Using r2SCAN in the unnamed plane-wave code, I searched for the pressure at which PbS (rock salt) has a shortest interatomic distance of 3.03 Å, within 0.01 Å. I can only run the calculation at the following settings: -2, -1, 0, 0.9, 2.1, 4.5, 9, 22.5 and 30 GPa.

My first run was at 0 GPa, and the result is 2.99 Å. So far the value is too low. Since pressure usually brings the atoms closer together, I moved to -1 GPa, which gives 3.00 Å.

The linear estimate from the last two runs is about -4.00 GPa. I used -2 GPa, the nearest setting available, and it gives 3.02 Å. This is within the tolerance, so I ended the search here.